Target for this series: a band gap of 2.703 eV for BaO2 (I4/mmm), within 0.006 eV, by adjusting the strain along [001] under uniaxial stress. Calculations are done with r2SCAN in VASP. Only the settings -3, -2, -1 and 0 % were available for the calculations.

The series began at -3 %, with a result of 2.624 eV. Since the first run already sat at the end of the range and fell short of the target, the only settings left to test are on the opposite side. Setting -1 % was taken next and gave 2.704 eV. This result falls within the accepted tolerance around the target of 2.703 eV. No further setting was tested.